# Search over biaxial strain in the (010) plane for a target density of PdPt3Ge4 (Pm)

At which biaxial strain in the (010) plane does the density of PdPt3Ge4 (Pm) reach 11.962 g/cm³, within 0.009 g/cm³? PBE calculations in GPAW are used to find out. No settings other than 0, +0.75, +1.5 and +2.25 % can be run.

The first run, at 0 %, gives 12.147 g/cm³. The value so far is too high. Since stretching a crystal usually lowers its density, the next run uses +0.75 %, which gives 12.076 g/cm³. By a linear estimate, the target lies at about +1.95 %. The next run uses +2.25 %, the nearest available, and gives 11.957 g/cm³. The tolerance is met, and the search concludes.